### Setting the biaxial strain in the (0001) plane to get the target phonon-limited hole mobility at 300 K for MoN2 (P-6m2)

I wanted to find the biaxial strain in the (0001) plane at which MoN2 (P-6m2) has a phonon-limited hole mobility at 300 K of 2277.0 cm²/(V s) (tolerance 40.0 cm²/(V s)), so I ran VASP 6.6.1 with r2SCAN at several settings. The mobility also draws on other calculations: HSE06 bands from VASP, and GGA electron–phonon couplings from Quantum ESPRESSO. Runs are possible only at 0, +0.75, +1.5 and +2.25 %.

At 0 %, the first result was 2990.0 cm²/(V s). The value from my first run was too high, and that run had used the last setting available in that direction. That left one side only, so I tried +1.5 % and got 2478.6 cm²/(V s). From a linear estimate based on the last two results, the target should lie near +2.09 %. I ran the closest available setting, +2.25 %, and got 2262.9 cm²/(V s). This is close enough to 2277.0 cm²/(V s), and the search ended with that run.